# Which biaxial strain in the (110) plane gives AlAgSe2 (I-42d) the maximum zone-centre phonon frequency without LO shift we want

The question is at which biaxial strain in the (110) plane the maximum zone-centre phonon frequency without LO shift of AlAgSe2 (I-42d) reaches 342.73 cm⁻¹, within 1.00 cm⁻¹. I answered it with PBE calculations in VASP. Any run would have to use one of -3, -1.5, 0, +1.5 and +3 %.

Starting at +1.5 %, I got 336.73 cm⁻¹. That is too low. One run doesn't show which way to go, so I made a second one at -1.5 %. It gives 351.39 cm⁻¹.

The linear estimate from the last two runs is about +0.3 %. I used 0 %, the closest setting, and got 342.70 cm⁻¹. That is within the tolerance, so the search stops here.